The aim is to find the biaxial strain in the (001) plane at which CdGeH2O4 (Pm) has a strain normal to the plane of -0.8 %, to within 0.1 %. Calculations use PBEsol in VASP. Calculations can be done at -1, -0.5, +0.5 and +1 % only.

We start at -1 %. The result is 0.8 %.

The last result is too high, and a crystal that is stretched in a plane usually gets thinner across it. The next setting is +0.5 %. It yields -0.4 %.

A linear estimate from the last two runs puts the target near +1.00 %. We run at +1 %, the closest setting, and get -0.8 %.

That is close enough to -0.8 %. No further runs are needed.